For In2CdSe4 (I-4), we seek the share of Se replaced by S at which the effective hole mass comes to 0.39 mₑ within 0.01 mₑ, using PBEsol calculations in VASP. Calculations are available only at 0, 25, 50, 75 and 100 %, so the answer must be chosen from these settings.

The first run, at 75 %, gives 0.35 mₑ. The result lies below the target, but one run cannot tell which way the setting should move. A run at 50 % gives 0.28 mₑ. A straight line through the last two runs reaches the target near 89 %. The nearest available setting, 100 %, gives 0.40 mₑ. This meets the target of 0.39 mₑ within the tolerance, and no further runs are needed.